Density of Si (diamond) as a function of share of Si replaced by Ge

The aim is to find the share of Si replaced by Ge at which the density of Si (diamond) reaches 3.89 g/cm³, within 0.20 g/cm³. This is determined by calculations with Tersoff in LAMMPS. Results may be obtained at 0, 25, 62.5 and 87.5 %, but not at intermediate or other settings.

At 62.5 %, the first run yields 4.30 g/cm³. Since the value is too high and its dependence on the setting is not yet known, a further run is made at 87.5 %. It gives 5.00 g/cm³. The last step went the wrong way, so the next run is made on the other side, at 25 %. It gives 3.16 g/cm³. For 62.5 % the result was 4.30 g/cm³, the closest obtained to the target of 3.89 g/cm³. It nevertheless lies outside the tolerance, as does the result for the other neighbouring setting, and no setting between 25 % and 62.5 % is available. Linear interpolation between them gives about 49 %.